**ScAg (CsCl type): biaxial strain in the (001) plane required for a given volume per atom**

Calculations with PBEsol in VASP 6.6.1 were used to find at which biaxial strain in the (001) plane the volume per atom of ScAg (CsCl type) came to 19.314 Å³, within 0.009 Å³. The runs were restricted to the following settings: -1, -0.5, 0, +0.5 and +1 %.

A first calculation at +1 % yielded 19.460 Å³.

The result up to this point was too high. Because stretching a crystal usually gives it more volume, the setting was changed to +0.5 %. This gave 19.397 Å³.

From the last two runs, a linear estimate placed the target at roughly -0.16 %. The nearest setting available was 0 %, which gave 19.354 Å³.

A linear estimate from the last two runs gave about -0.47 %, and the calculation was therefore made at -0.5 %, the nearest setting, yielding 19.318 Å³.

The target of 19.314 Å³ was thereby met within the tolerance, and the search ended after four runs.